At which thickness of a film with (10-10) faces does InP (wurtzite) reach a band gap of 1.3 eV, within 0.1 eV? This is answered with PBE calculations in SIESTA 5.4.2. Only the settings 3.6, 7.3, 10.9 and 14.5 Å are available for calculation.

The search starts at 14.5 Å, which gives 0.9 eV. At the starting setting, which lies at one end of the range, the value came out too low. All remaining candidates lie on one side of this setting. Of these, 7.3 Å was run next. Its result is 1.3 eV. This is within the tolerance. The search is complete.